Which biaxial strain in the (001) plane brings the minimum optical phonon frequency of ZnO2 (Pa-3) to 112.4 cm⁻¹? We accept results within 1.0 cm⁻¹. Each run is done with the unnamed code at the PBEsol level. Runs can be done at -4.5, -3, -1.5 and 0 % and nowhere else. Any answer has to come from one of these settings.

We start at −1.5 %. The result is 120.6 cm⁻¹. The result lies above the target. A second run at 0 % should show the direction. It gives 127.0 cm⁻¹. A linear estimate from the last two points puts the target near −3.4 %. We run −3 %, the closest setting. It gives 112.3 cm⁻¹. This value is close enough to the target of 112.4 cm⁻¹. The search took three runs.

All runs from this page are collected here. They appear in the order they were made.

```
strain (%)  min. optical phonon at Γ (cm⁻¹)
−1.5                                  120.6
0                                     127.0
−3                                    112.3
```